### Biaxial strain in the (11-20) plane and the mean nearest-neighbour distance of AlInCdO4 (R3m)

We seek the biaxial strain in the (11-20) plane at which AlInCdO4 (R3m) has a mean nearest-neighbour distance of 1.995 Å, within 0.002 Å. The answer comes from MACE-MPA-0+D3(BJ) calculations in MACE. We can compute results at -1.6, -0.8, 0, +0.8 and +1.6 %, and at no other setting.

First, a run at 0 %. It gives 2.005 Å. A value that is too high calls for a change of setting. Since stretching a crystal usually moves its atoms apart, the change went toward -0.8 %. This gave 1.995 Å. The value falls within the tolerance. The search took two runs in all.